# Search over share of Ga replaced by In for a target band gap in AlGa4As4P (Imm2)

At which share of Ga replaced by In does the band gap of AlGa4As4P (Imm2) come to 1.420 eV, within 0.040 eV? Calculations with r2SCAN in VASP give the answer. Calculations are available only at the following settings: 0, 25, 50, 75 and 100 %.

We start at 25 %, which gives 1.003 eV. Too low. Since one point says nothing about the direction, we make a second run at 0 %, which gives 1.426 eV. That is close enough to the target of 1.420 eV, and the search ends after two runs. For an exact value of 1.420 eV, interpolation between the runs gives about 0.4 %.